### Searching crystals of two elements for a target elastic constant C44

The goal is an elastic constant C44 of 105.4 GPa, within 4.0 GPa, found among 13 crystals of two elements. The elastic constant C44 of each candidate is calculated in turn with PET-OMat-S in UPET 0.3.1. For reference, the table below gives the volume per atom of the candidates, taken from earlier calculations.

```
candidate  structure  volume per atom (Å³)
Nb5C6       P6_3/mcm                  12.2
Mn5Co9          P3m1                  10.5
Co6Ir          P-3m1                  11.6
Co4Pt5        I4/mmm                  13.7
AgAu7          Fm-3m                  17.9
HfAl3         I4/mmm                  17.2
GeSn            P3m1                  30.2
SiO2        P4_2/mnm                   8.0
HfN        rock salt                  11.6
MnFe3           R-3m                  11.2
Mn2Mo       P6_3/mmc                  12.3
V3Mo5          Im-3m                  14.8
Ta8Co         I4/mmm                  17.4
```

In earlier results for crystals of two elements, the elastic constant C44 was mostly lower where the volume per atom was larger. This helps decide which candidate to try. First up is Co6Ir, with an elastic constant C44 of 84.9 GPa. The last result sits below the target. Next comes SiO2, with its smaller volume per atom of 8.0 Å³, and it gives 229.0 GPa. The linear estimate is a volume per atom of about 11.1 Å³. MnFe3, whose volume per atom is 11.2 Å³, comes nearest and gives 73.1 GPa. Drawing a straight line through the last two results, the target should lie near a volume per atom of 10.5 Å³. The closest remaining candidate is Mn5Co9 (10.5 Å³), which gave 103.6 GPa. That matches 105.4 GPa within the tolerance, so this is our crystal.